The aim was to find which of 12 films that contain tungsten has a density of states near the Fermi level of 1.203 states/eV per atom to within 0.020 states/eV per atom. Candidates were calculated one after another with the unnamed code at the PBEsol level.

Below, the mean nearest-neighbour distance known from earlier calculations is tabulated for each of the candidates.

\begin{tabular}{lrrr}
\hline
candidate & crystal structure & film & mean nearest-neighbour distance (Å) \\
\hline
VCo2WSi2(010) & Pmc2\_1 & 20.4 Å & 2.318 \\
V7W2(111) & – & 8 Å, W at the surface & 2.440 \\
TaW6(001) & C2/m & 7.0 Å & 2.618 \\
Ta2RuW(110) & P4/mmm & 4.5 Å & 2.576 \\
Nb4WMo5(110) & P4/mmm & 6.8 Å & 2.700 \\
Ni5Ru2W3(110) & – & 9 Å, Ru at the surface & 2.507 \\
Ta3Nb2W5(100) & – & 8 Å, Nb at the surface & 2.670 \\
WN(11-20) & WC type & 9.9 Å & 2.134 \\
V4W3(001) & I4/mmm & 10.6 Å & 2.558 \\
WMoC(001) & P2\_12\_12 & 18.1 Å & 2.078 \\
W2MoSi4Ge2(100) & Fmm2 & 9.2 Å & 2.541 \\
WMo3C4(100) & Imm2 & 4.3 Å & 2.065 \\
\hline
\end{tabular}

For films that contain tungsten, earlier results indicate that the density of states near the Fermi level is mostly higher when the mean nearest-neighbour distance is larger. This relation was applied in selecting the candidates.

Initially, WMo3C4(100) was calculated, and its density of states near the Fermi level was found to be 0.693 states/eV per atom. This result is too low, so a crystal with a larger mean nearest-neighbour distance was chosen next: Ni5Ru2W3(110), whose mean nearest-neighbour distance is 2.507 Å. It gave 1.061 states/eV per atom. According to a linear estimate, the target corresponded to a mean nearest-neighbour distance of about 2.678 Å. The next candidate was Ta3Nb2W5(100) (2.670 Å), which gave 1.035 states/eV per atom. Contrary to expectation, the value obtained for Ta3Nb2W5(100) lies further from the target, showing that the mean nearest-neighbour distance alone does not govern the outcome. The search was continued. A crystal with a larger mean nearest-neighbour distance was required, since the result was too low. For Nb4WMo5(110), with 2.700 Å, the calculation yielded 1.199 states/eV per atom. This crystal is therefore the one that was sought, and the search was ended.